A crystal with a chosen formation energy among crystals that contain rubidium

Using PBE in VASP, the formation energy was calculated for one candidate at a time, to find which of 14 crystals that contain rubidium reaches −2.5582 eV/atom, within 0.1000 eV/atom. Previous calculations already provide the volume per atom for all candidates. They are collected in the table.

| candidate | volume per atom (Å³) |
|---|---|
| Rb2HfCdTe4 (P-6m2) | 42.99 |
| RbHf2AlS6 (P4/mmm) | 25.78 |
| RbAgI2 (P-3m1) | 38.69 |
| CsRbW4O12 (F-43m) | 15.75 |
| Rb5FeP2 (P6_3/mmc) | 37.63 |
| RbCaYTe3 (Cmcm) | 40.48 |
| CsRb (CsCl type) | 102.61 |
| RbAu2Br3 (Cmcm) | 34.43 |
| CsRbHfCl6 (F-43m) | 32.88 |
| RbScHf2O6 (Amm2) | 14.18 |
| RbScF4 (P4/mbm) | 17.85 |
| RbTaO3 (R3m) | 13.69 |
| RbMg2AgF6 (P4/mmm) | 13.29 |
| RbKSn2O3 (R-3m) | 23.70 |

Earlier data on crystals that contain rubidium point the way here. Those with a larger volume per atom mostly show a higher formation energy.

The first candidate is CsRbHfCl6, whose formation energy comes out at −2.0469 eV/atom. That is too high, so a crystal with a smaller volume per atom comes next: RbKSn2O3, with a volume per atom of 23.70 Å³. It gives −1.4394 eV/atom. Contrary to the rule of thumb, RbKSn2O3 took the value further from the target. The volume per atom is evidently not the only factor, so the search carries on. Since the value is too high, the next candidate should have a smaller volume per atom. That is RbMg2AgF6, at 13.29 Å³, and it yields −2.8723 eV/atom. Drawing a straight line through the two most recent results gives a volume per atom of roughly 15.57 Å³. Among those left, CsRbW4O12 (15.75 Å³) is nearest, and its result is −2.1607 eV/atom. Too high, so we looked for a smaller volume per atom. The choice is RbTaO3, whose volume per atom is 13.69 Å³, and the result is −2.5804 eV/atom. The search is finished: this is the crystal that was sought, found after five runs.